Reaching a chosen ionisation energy in Ga2AsP (I-42d) by adjusting thickness of a film with (110) faces

Our aim is to tune the thickness of a film with (110) faces until the ionisation energy of Ga2AsP (I-42d) equals 5.18 eV within 0.01 eV, with every step computed using PBEsol in VASP. For this question we are restricted to runs at 5.9, 9.8, 13.7 and 17.7 Å.

The search opens with a run at 9.8 Å, and the result is 5.11 eV. Because the value falls short of the target and one point alone does not reveal the trend, we add a run at 5.9 Å, which yields 5.18 eV. The result is close enough to the target value of 5.18 eV to fall within the tolerance, and the search is complete after two runs.